Which pressure gives TaNb3N4 (P2_1/m) the wanted volume per atom

The task is to find the pressure at which TaNb3N4 (P2_1/m) has a volume per atom of 10.896 Å³, to within 0.020 Å³. The calculations use SevenNet-l3i5 in SevenNet. Only the settings 0, 3, 6 and 12 GPa are available for runs.

We start at 0 GPa and obtain 11.117 Å³. So far the result is too high. We know that pressure lowers the volume per atom. This points to 6 GPa as the next setting, which gives 10.883 Å³. The run at 6 GPa gives 10.883 Å³ and meets the target. In total the search needed two runs. Between the runs, the value of 10.896 Å³ itself is reached at roughly 5.67 GPa.